# Biaxial strain in the (0001) plane as a means to set the c-axis Drude plasma energy of NbN (NiAs type)

The aim here is to find the biaxial strain in the (0001) plane that gives NbN (NiAs type) a c-axis Drude plasma energy of 3.548 eV, within 0.020 eV. All runs use r2SCAN, in the unnamed plane-wave code. Runs are available only at -1, 0, +1 and +2 %.

At 0 %, the first run gives 3.451 eV. The result is too low, but one run cannot show which way to move. A second run at +1 % gives 3.555 eV. That is within the tolerance, so no further run is needed.